## Pressure needed for a chosen volume per atom in Al2CuIr (P4/mmm)

The volume per atom of Al2CuIr (P4/mmm) should come to 12.883 Å³, within 0.030 Å³. I search over the pressure, with PBEsol in VASP 6.6.1. The available settings are 0, 2, 4 and 8 GPa, and nothing in between.

Starting point 0 GPa. Result: 13.144 Å³.

The value so far is too high. Since pressure lowers the volume per atom, I moved to 4 GPa, which gave 12.868 Å³. That meets the target of 12.883 Å³, and I end the search.